We want to find the number of layers at which PtS2 (CdI2 type) has a minimum direct gap of 0.96 eV, give or take 0.04 eV. To do so, we run calculations with PBE in ABINIT 10.8.3. The crystal structures used here had been relaxed beforehand with a different method, PBE+D3(BJ). Only the following settings can be computed: 1, 2, 3 and 4 layers.

The search opens at 2 layers, with a result of 1.18 eV. That is too high, and a single run does not show which way to move, so a second run is made at 4 layers. It gives 0.98 eV. This is close enough to the target of 0.96 eV, so the search stops after two runs.